# Finding the biaxial strain in the (001) plane that gives Cs2TiCl6 (Fm-3m) the wanted volume per atom

Goal: find the biaxial strain in the (001) plane at which the volume per atom of Cs2TiCl6 (Fm-3m) is 30.3 Å³, give or take 0.1 Å³. The calculations are done with r2SCAN in VASP. Runs can only be done at the following settings: -0.8, 0, +0.8 and +1.6 %.

The first run, at +1.6 %, gives 31.0 Å³. So far the result is too high. The physics helps here: stretching a crystal usually gives it more volume. Following that, we go to +0.8 %, which gives 30.7 Å³. From a straight line through the last two points, the target should be at roughly -0.27 %. At 0 %, the nearest setting, we get 30.5 Å³. A linear estimate based on the last two runs lands at about -0.80 %. The run at the nearest setting, -0.8 %, gives 30.2 Å³. The target of 30.3 Å³ is met within the tolerance, and the search ends here.